# MoSe2 (P6_3/mmc) and its minimum direct gap: a scan of number of layers

This entry records a search for the number of layers that brings the minimum direct gap of MoSe2 (P6_3/mmc) to 1.516 eV, with a tolerance of 0.004 eV. Each run uses PBE+D3(BJ) in VASP 6.6.1. Calculations are available only at 1, 2, 3 and 5 layers.

The initial calculation, at 3 layers, returns 1.491 eV.
Too low, but with only one point the direction is unclear. A second run at 5 layers gives 1.475 eV.
This moved away from the target. A run on the other side, at 1 layer, gives 1.556 eV.
Since the target falls between the values at 1 layer and 3 layers, 2 layers is tried next. It gives 1.515 eV.
As this is within the tolerance around the target, the search ends.